The pressure at which the basal-plane Drude plasma energy of Be (hcp) comes to 6.412 eV, within 0.007 eV, is sought. Calculations were performed with r2SCAN in the unnamed plane-wave code. No settings other than 0, 2.5, 5 and 10 GPa were considered in the calculations.

A first run is made at 2.5 GPa. It gives 6.383 eV.

As the value is too low and a single run gives no direction, a further run at 0 GPa is required. It gives 6.348 eV.

A linear estimate through the last two results gives about 4.6 GPa. The closest available setting, 5 GPa, is used next and yields 6.407 eV.

This value lies within the tolerance, so the search was concluded after three runs.